Aim: among 8 crystals that contain tellurium, find one with a minimum direct gap of 1.580 eV, within 0.050 eV. Candidates are calculated one by one with PBE0 in the unnamed plane-wave code. Geometries come from an earlier relaxation with r2SCAN.

The candidates, with their known mean atomic mass:

```
candidate	structure	mean atomic mass (u)
Zn6Te3Se2S	P3m1	80.42
GaInCu2Te4	I-4	102.75
GeBi2Te2S2	I-4m2	115.70
In2TeS	Fmmm	97.32
Sc2GeTe3Se	Imm2	89.19
Cd6Te3Se2S	P3m1	103.94
GeBi2Te3Se	Imm2	136.05
Sc2GeTe2S2	Imm2	68.84
```

Earlier results for crystals that contain tellurium show that those with a higher mean atomic mass mostly have a smaller minimum direct gap. This guides the choice here, though the rule is drawn from crystals that contain tellurium only.

1. GaInCu2Te4 is calculated first and gives 1.741 eV.
2. Too high. The next candidate should have a higher mean atomic mass, so Cd6Te3Se2S (103.94 u) is tried. It gives 1.585 eV.

This is the crystal that was looked for, so the search ends here.